## Locating the biaxial strain in the (001) plane at which AlRu (CsCl type) attains a given density

At which biaxial strain in the (001) plane does the density of AlRu (CsCl type) come to 7.961 g/cm³, to within 0.030 g/cm³? This question is addressed through PBE calculations carried out in CP2K. It should be noted that results can be obtained only at -3, -1.5, 0, +1.5 and +3 %.

The initial run was made at 0 % and produced 7.853 g/cm³. The value obtained so far is too low. Since stretching a crystal usually lowers its density, the next run was made at -3 %, which gives 8.098 g/cm³.

A linear estimate from the last two results places the target at about -1.3 %. The run was made at -1.5 %, the closest setting available, and yielded 7.978 g/cm³. This value agrees with the target of 7.961 g/cm³ within the tolerance, and the search ends here.

The following table records each of these runs in the sequence in which it was performed.

| strain (%) | density (g/cm³) |
|---|---|
| 0 | 7.853 |
| -3 | 8.098 |
| -1.5 | 7.978 |